## Adjusting the share of S replaced by Se to reach a wanted lattice parameter a in WMoTeS3 (single layer)

The lattice parameter a of WMoTeS3 (single layer) depends on the share of S replaced by Se. We look for the share of S replaced by Se at which it equals 3.269 Å, within 0.005 Å. All runs use MACE-MPA-0 in MACE. The allowed settings are 0, 33.3, 66.7 and 100 %, and no others.

A first calculation at 66.7 % yields 3.329 Å. We are above the target. To find the direction, we make a second run at 0 %. It yields 3.269 Å. The result agrees with the target 3.269 Å within the tolerance. We stop after two runs.